Among 12 crystals that contain titanium, we search for one with a formation energy of -2.89 eV/atom, within 0.10 eV/atom. Candidates are calculated one at a time with r2SCAN in the unnamed code.

From earlier calculations, the candidates have the following mean nearest-neighbour distances.

\begin{tabular}{lrr}
\hline
candidate & structure & mean nearest-neighbour distance (Å) \\
\hline
Hf2TiCN2 & P-3m1 & 2.23 \\
SrTiN2 & P-6m2 & 2.28 \\
TiNb2VO8 & Cmm2 & 1.97 \\
Zr2TiSi2 & P4/mbm & 2.60 \\
Ti2AlAg & P3m1 & 2.78 \\
TiTa2W & Heusler & 2.81 \\
Ti3InC & Pm-3m & 2.29 \\
Ti2CN & R-3m & 2.14 \\
Sr2ZrTiO6 & P4/mmm & 2.15 \\
TiTaVN3 & P-6 & 2.01 \\
Ti5Ta & P-62m & 2.89 \\
ZrHfTi2MoN5 & Cm & 2.12 \\
\hline
\end{tabular}

Among crystals that contain titanium, a larger mean nearest-neighbour distance has mostly gone with a higher formation energy in earlier results. The search uses this as a guide.

1. The first candidate is Ti5Ta, with a formation energy of 0.06 eV/atom.
2. To lower the result, TiTaVN3 is chosen for its smaller mean nearest-neighbour distance of 2.01 Å. It gives -1.34 eV/atom.
3. The value is above the target. A candidate with a smaller mean nearest-neighbour distance, TiNb2VO8 at 1.97 Å, gives -2.95 eV/atom.

This is within tolerance of the target, -2.89 eV/atom, so this crystal is the one sought. The search took three runs.